At which biaxial strain in the (100) plane does the density of MoB (Cmcm) reach 8.74 g/cm³, within 0.02 g/cm³? Calculations with HSE06 in the unnamed plane-wave code answer this. Runs are possible only at 0, +1.2, +2.4 and +3.6 %.

A first calculation at +3.6 % yields 8.32 g/cm³.

So far the value is too low. It is known that stretching a crystal usually lowers its density. This points to +2.4 % as the next setting. The result is 8.46 g/cm³.

A linear estimate from the last two runs puts the target at about 0.0 %. The closest setting on offer is 0 %. It gives 8.74 g/cm³.

This is within the tolerance of the target. The search ends with three runs in total.